Our goal is a lattice parameter c of 9.120 Å for VMoGe4 (Cmme), within 0.020 Å, and the setting we can change is the share of Ge replaced by Si. We find it by running r2SCAN calculations in the unnamed code. It helps to know from the start that runs are possible only at 0, 25, 50, 87.5 and 100 % and at no setting in between.

We begin at 100 %. This first run gives 8.933 Å. With 50 %, the next run gives 9.117 Å. We chose this setting because the first run, made at one end of the range, gave a value that was too low, which leaves only the settings on one side. Because this is within the tolerance, the search is finished after two runs.